Among 10 crystals of space group I-4m2, which one reaches a density of 5.63 g/cm³, within 0.10 g/cm³? We calculate the density with LDA in SIESTA, candidate by candidate.

We already know the mean atomic mass of every candidate. It is listed below:

| candidate | mean atomic mass (u) |
|---|---|
| AlCuRu2 | 73.2 |
| Al3AsP2 | 36.3 |
| AlGa2N3 | 34.7 |
| YGa2N3 | 45.1 |
| ZnHg4S5 | 102.8 |
| Si2Ge3Sn | 65.5 |
| Cd5SeS4 | 76.9 |
| PbSb2Te4 | 137.3 |
| ScNbSi2O8 | 26.8 |
| HfTiO4 | 48.4 |

Earlier results on crystals of space group I-4m2 help here. Where the mean atomic mass is higher, the density is mostly higher. The next candidate is chosen on this basis.

We calculate ScNbSi2O8 first. Its density is 4.41 g/cm³.

Too low. The next choice is HfTiO4, whose mean atomic mass is higher, at 48.4 u. Its result is 6.53 g/cm³.

Drawing a straight line through the last two results gives about 39.2 u for the mean atomic mass. Of those left, Al3AsP2 (36.3 u) is nearest: 2.87 g/cm³.

The linear estimate from the last two results is a mean atomic mass of about 45.4 u. Among the remaining candidates, YGa2N3 is nearest, with 45.1 u. The result is 5.70 g/cm³.

With 5.70 g/cm³, YGa2N3 reaches the target of 5.63 g/cm³. The search ends after four runs.